# The biaxial strain in the (001) plane at which CuSn3O4 (P4mm) reaches a chosen volume per atom

At which biaxial strain in the (001) plane does the volume per atom of CuSn3O4 (P4mm) reach 16.450 Å³, within 0.030 Å³? Calculations with r2SCAN+D3(BJ) in VASP answer this. Calculations can only be carried out at the following settings: -1.6, -0.8, 0, +0.8 and +1.6 %.

The first run, at 0 %, gives 16.324 Å³.

It is known that stretching a crystal usually gives it more volume. Since the value so far is too low, this points the search toward +0.8 %, and that setting gives 16.457 Å³.

This meets the target of 16.450 Å³ within the tolerance, and the search ends.

Interpolated between the runs, the value would equal 16.450 Å³ at about +0.758 %.